Finding the biaxial strain in the (100) plane that gives GaIn3S4 (Cm) the wanted in-plane stress

Which biaxial strain in the (100) plane gives GaIn3S4 (Cm) an in-plane stress of 1.7 GPa, within 0.2 GPa? Calculations with rev-vdW-DF2 in VASP settle this. The workflow accepts only -2, -1, +1 and +2 % as settings, so the answer has to come from this list.

Starting at -1 %, we obtain -1.0 GPa.

With the value too low, we turn to +1 %, because more stretching needs more tensile stress. This run gives 0.9 GPa.

A straight line through the last two runs reaches the target at about +1.8 %. The nearest available setting is +2 %, which gives 1.7 GPa.

The result falls within the tolerance, and we stop after three runs.